At which share of Ni replaced by Pt does the mean nearest-neighbour distance of YNi5 (P6/mmm) come to 2.62 Å, to within 0.01 Å? This question is addressed through PBEsol calculations carried out in GPAW. Only the settings 0, 60, 80 and 100 % are open to calculation in the present work.

The initial run was made at 0 % and produced 2.46 Å. The starting setting was the most extreme one available. Its value fell short of the target. Settings on the far side do not exist, so the search moved the other way. With 60 %, the value is 2.59 Å. A linear estimate from the last two results places the target at about 74 %. The run was made at 80 %, the closest setting available, and yielded 2.62 Å. The result is within the tolerance, so no further runs are required.